Crystals of space group Pnma that contain oxygen: selection by volume per atom

This entry seeks a crystal with a volume per atom of 12.6 Å³, within 0.2 Å³, among 9 crystals of space group Pnma that contain oxygen. Each candidate is calculated in turn with PBEsol, using VASP 6.6.1.

The following table gives the known mean atomic mass of every candidate.

```
candidate  mean atomic mass (u)
La2S2O                    71.59
FePO4                     25.14
SrCaO2                    39.92
HfPbO3                    86.74
LaFeO3                    48.55
YVO3                      37.57
NaNbO3                    32.78
LiTa2O5                   56.10
ZnSO4                     26.91
```

The choice is guided by earlier results for crystals of space group Pnma that contain oxygen, in which a higher mean atomic mass is mostly accompanied by a larger volume per atom.

Starting with ZnSO4, one obtains 11.4 Å³. The result falls short of the target. The next candidate is therefore NaNbO3, whose mean atomic mass is higher at 32.78 u, and it yields 11.7 Å³. A linear estimate from the last two results places the target near a mean atomic mass of 50.39 u. The closest remaining candidate is LaFeO3, at 48.55 u, which yields 11.2 Å³. With LaFeO3, the search moves away from the target despite the rule of thumb, indicating that more than the mean atomic mass matters. With the result below the target, LiTa2O5 follows, having a mean atomic mass of 56.10 u, which is higher. Its result is 12.5 Å³. This crystal meets the target within the tolerance and is the one sought, found after four runs.